The aim of this search is a Young's modulus of 93 GPa within 10 GPa among 12 crystals of three elements. The Young's modulus of each candidate was calculated individually with MACE-MPA-0 in MACE.

The table below gives the volume per atom of every candidate, taken from earlier calculations.

```
candidate	structure	volume per atom (Å³)
Al5SbP4	I-4	22.203
Cs6I4O	R-3c	51.531
TiNbGe4	F222	16.248
CsNaI2	P-3m1	46.234
In2PN	P3m1	20.605
Gd2YO2	I4/mmm	25.667
TaWSb2	P-6m2	20.317
TiCrC	R3m	10.963
Mg4Se3S5	P1	22.417
Mg3Se2S	I-4m2	25.851
AlCo2Ni	P-6m2	11.607
Zr2Ta3C5	C2/m	11.851
```

I picked the next candidate using a trend seen in earlier results for crystals of three elements, where those with a larger volume per atom mostly have a lower Young's modulus.

The Young's modulus of AlCo2Ni, the first candidate, is 208 GPa. Because this is too high, I picked Al5SbP4 next, with a larger volume per atom (22.203 Å³). The calculation yields 109 GPa. The last two results, joined by a straight line, point to a volume per atom of about 23.915 Å³. Among those left, Mg4Se3S5 is closest, at 22.417 Å³. It yields 44 GPa. I stopped the search at this point. The results and the search rule put the wanted volume per atom between 22.203 Å³ and 22.417 Å³, but no untried candidate lies in this interval. Of the crystals I computed, Al5SbP4 came closest, at 109 GPa.